**Pressure and the minimum direct gap of NaBH4O4 (P2_1/c)**

The aim is to find the pressure for which NaBH4O4 (P2_1/c) has a minimum direct gap of 7.905 eV, to within 0.010 eV. Calculations with PBE0@PBE, carried out in GPAW 26.7.0, serve this purpose. Structural relaxation preceded these calculations and was performed with PBE+D3(BJ). Calculations can be performed only at the following settings: 0, 0.5, 1 and 2 GPa.

The first run, at 0 GPa, gives 7.779 eV. Because the initial run employed an extreme setting and its result fell short of the target, the search can continue in one direction only. The setting 1 GPa is taken next and yields 7.899 eV. With this result the target of 7.905 eV is met within the tolerance, and the search is complete.